Finding the biaxial strain in the (0001) plane that gives GaAlN2 (R-3m) a chosen mean nearest-neighbour distance

Suppose we need the mean nearest-neighbour distance of GaAlN2 (R-3m) to be 2.061 Å, within 0.002 Å. We find the biaxial strain in the (0001) plane that achieves this by calculating with PET-MAD-S 1.6 in UPET at one setting after another. Keep in mind that the search is limited to the settings -2, -1, 0, +1 and +2 %, because runs can only be carried out at these.

We begin at 0 % and obtain 2.047 Å. The result so far is too low. Since stretching a crystal usually moves its atoms apart, the next setting should lie on the side that corrects this, so we ran +2 %, which gave 2.072 Å.

A linear estimate from the last two runs puts the target at roughly +1.1 %. The nearest setting available is +1 %, and the run there yields 2.060 Å. This result meets the target within the tolerance, so we stopped the search at this point.